For MgCd3Sn2O8 (Pm), the biaxial strain in the (100) plane is sought at which the strain normal to the plane comes to 1.8 %, within 0.2 %. Each run is a calculation with PBEsol in VASP. The set of settings at which calculations were possible is limited to -2, -1, +1 and +2 %.

Calculated at +1 %, the value is -0.8 %. Given that the present result is too low, and given that a crystal that is stretched in a plane usually gets thinner across it, the appropriate next setting is -2 %. It gives 1.7 %. The result is therefore within the tolerance, and the search concludes.